Out of 14 crystals that contain oxygen, the search looks for one with a minimum direct gap of 2.790 eV ± 0.100 eV. Each candidate is calculated in turn with B3LYP in the unnamed code. Prior to these calculations, all structures had been relaxed using PBEsol.

The mean atomic mass of each candidate is already known and is listed below.

| candidate | structure | mean atomic mass (u) |
|---|---|---|
| Li2VBiO6 | R3 | 36.98 |
| Na2SO4 | Fddd | 20.29 |
| Sr2ZrTiO6 | I4/m | 41.03 |
| LaNb2AgO7 | I-4m2 | 49.51 |
| GeO2 | I-42d | 34.88 |
| K4ZrCO6 | Imm2 | 29.64 |
| ZnCdO2 | P3m1 | 52.45 |
| Si3SnO8 | Cmmm | 27.58 |
| SiGeSn2O8 | Cmm2 | 38.84 |
| Na2NiO2 | Immm | 27.33 |
| InGaZnO4 | R3m | 44.85 |
| Li2BiSbO6 | R3 | 44.06 |
| K4TiCO6 | C2 | 26.02 |
| MgZnO2 | P3m1 | 30.42 |

The choice of candidate is guided by earlier results for crystals that contain oxygen: where the mean atomic mass is higher, the minimum direct gap is mostly smaller. For K4ZrCO6, the first crystal calculated, the minimum direct gap is 5.268 eV. As the result exceeds the target, the next candidate should have a higher mean atomic mass. InGaZnO4, with 44.85 u, yields 3.292 eV. A straight line through the last two results puts the target at a mean atomic mass of about 48.71 u. Of the remaining candidates, LaNb2AgO7 comes nearest (49.51 u) and gives 2.730 eV. With this result the target of 2.790 eV is met within the tolerance, and this crystal is therefore the answer.